Screening sheets that contain bismuth for a target ionisation energy

Out of 12 sheets that contain bismuth, I wanted one whose ionisation energy came to 5.11 eV within 0.10 eV. I ran HSE06@PBE calculations in GPAW 26.7.0, one candidate after another. The structures were not relaxed in these runs, as that had already been done with PBEsol. The table below lists the band gap of each candidate, taken from earlier calculations.

| candidate | band gap (eV) |
|---|---|
| CdBiSe2Cl | 1.45 |
| BiI3 | 3.30 |
| BiSb3Te4S2 | 1.14 |
| HgBiSeS2 | 1.36 |
| Bi4Sb4Te4Se7S | 1.42 |
| Bi4Sb2TeS8 | 1.21 |
| BiSb3Te4SeS | 1.08 |
| Bi4Se5S | 1.38 |
| Bi5SbSe9 | 1.20 |
| YBiCl2O2 | 4.97 |
| LiBiCl4 | 3.84 |
| Bi4Sb2S9 | 1.25 |

I relied on a trend seen in earlier results for sheets that contain bismuth: a larger band gap mostly came with a higher ionisation energy.

First I calculated YBiCl2O2. Its ionisation energy was 7.63 eV. The result was above the target, so the next candidate needed a smaller band gap. I chose HgBiSeS2 (1.36 eV), which gave 5.41 eV. Too high, so I moved to a smaller band gap and tried BiSb3Te4SeS, whose band gap is 1.08 eV. The result was 5.14 eV. With this crystal inside the tolerance, the search was complete after three runs.